### Which of the crystals with the hcp structure has the elastic constant C11 we want

The goal: among 10 crystals with the hcp structure, find an elastic constant C11 of 507.63 GPa. Within 20.00 GPa is fine. The elastic constant C11 comes from PET-MAD-S 1.6, run in UPET, candidate by candidate. The table below shows the mean nearest-neighbour distance for each candidate. We have these from earlier calculations.

| candidate | mean nearest-neighbour distance (Å) |
|---|---|
| Na | 3.7651 |
| Mg | 3.1749 |
| Al | 2.8161 |
| Ti | 2.8892 |
| Ir | 2.7252 |
| Fe | 2.3820 |
| Tl | 3.4896 |
| Pb | 3.5059 |
| Ag | 2.9025 |
| Hf | 3.1405 |

Earlier results on crystals with the hcp structure tell us something. Mean nearest-neighbour distances and elastic constants C11 mostly move in opposite directions there. A larger mean nearest-neighbour distance points to a lower elastic constant C11. That guides the search.

Start with Pb. It comes out at 54.01 GPa. Too low. So next we want a smaller mean nearest-neighbour distance. That's Ir, at 2.7252 Å. It gives 513.75 GPa. That matches 507.63 GPa. This is the one. It took two runs.